Target for this search: a lattice parameter a of 3.331 Å for Hf2WSiC4 (P3m1), within 0.002 Å, set by choosing the pressure. The runs are done with PBEsol in VASP. At present, the calculations can be carried out at 0, 2, 4 and 6 GPa only.

The search begins at 0 GPa, which gives 3.356 Å. Our value at this stage is too high, and pressure usually shortens the lattice parameters. The next setting is therefore 2 GPa, with a result of 3.343 Å. The linear estimate through the last two points is about 3.8 GPa. At 4 GPa, the nearest setting available, the result is 3.330 Å. Being within the tolerance, this result concludes the search.